For Al2Se2BrCl (Pmm2), we look for the biaxial strain in the (001) plane at which the strain normal to the plane comes to 2.2 %, within 0.2 %. Each run is a calculation with PET-MAD-S 1.6+D3(BJ) in UPET. Calculations are available only at the following settings: -2.4, -1.2, +1.2 and +2.4 %.

Our starting point is +2.4 %, which gives -1.4 %. The value so far is too low. Since a crystal that is stretched in a plane usually gets thinner across it, the next setting should lie on the side this indicates, so we try -1.2 %. It gives 1.0 %. Taking the last two runs and joining them with a straight line, we expect the target at roughly -3.0 %. The closest available setting, -2.4 %, gives 2.1 %. With this, the target of 2.2 % is met within the tolerance, and the search is complete.